Calculations with PET-OMAD-S in UPET 0.3.1 are used to find the pressure at which the lattice parameter c of NaLiTa2Ge2O10 (C2) matches 7.2724 Å, with a tolerance of 0.0100 Å. Runs were possible at 0, 2, 4 and 8 GPa only, and the discussion below is confined to these settings.

The first calculation, at 0 GPa, gives 7.3818 Å.

At 2 GPa, the calculation gives 7.3237 Å. This setting was selected because the preceding value was too high and because pressure usually shortens the lattice parameters.

The straight line defined by the last two results crosses the target at roughly 3.8 GPa. The run at 4 GPa, the nearest setting, gives 7.2702 Å.

With this result, the target of 7.2724 Å is met within the tolerance, and the search concludes after three runs.